### Candidates for a given c-axis phonon-limited resistivity at 300 K from crystals that contain platinum

We look for a crystal among 11 crystals that contain platinum whose c-axis phonon-limited resistivity at 300 K is 7 μΩ cm, to within 1 μΩ cm. Each candidate is calculated in turn, using PBEsol in the unnamed plane-wave code. Earlier calculations provide one Drude plasma energy per candidate. The table lists these values.

| candidate | structure | Drude plasma energy (eV) |
|---|---|---|
| PtRhMo2 | P4mm | 5.867 |
| Ta2Al3Pt | R-3m | 3.906 |
| Pt2Ge | I4/mmm | 7.017 |
| Cu3AgPt2 | P3m1 | 6.947 |
| Al2CuPt | P3m1 | 6.439 |
| CaPt5 | P6/mmm | 5.041 |
| AlPt | R-3m | 7.063 |
| PtRu2 | P-62m | 5.676 |
| NiPtGe | P4/nmm | 3.471 |
| Al2Pt | CdI2 type | 6.432 |
| Au3Pt | I4/mmm | 6.799 |

For crystals that contain platinum, earlier results link the Drude plasma energy and the c-axis phonon-limited resistivity at 300 K. Where the Drude plasma energy is higher, the c-axis phonon-limited resistivity at 300 K is mostly lower. This guides the selection.

The first candidate is Ta2Al3Pt. Its c-axis phonon-limited resistivity at 300 K comes out as 16 μΩ cm.

The result exceeds the target. So we choose PtRu2, whose Drude plasma energy is higher at 5.676 eV. Its result is 19 μΩ cm.

Against the trend, PtRu2 gives a result further from the target. The search goes on, with Drude plasma energy as a guide but not a rule. Result too high. Next candidate Pt2Ge, Drude plasma energy 7.017 eV, higher than before. Result 5 μΩ cm.

From a linear estimate through the last two points, the target lies at a Drude plasma energy of about 6.825 eV. Au3Pt, at 6.799 eV, comes closest and returns 2 μΩ cm.

The result for Au3Pt moved away from the target, against the rule of thumb. So Drude plasma energy is not all that counts. A lower Drude plasma energy should bring the value up, so Al2Pt is chosen, with 6.432 eV. Its result is 7 μΩ cm.

Al2Pt meets the target with 7 μΩ cm. The search took five runs.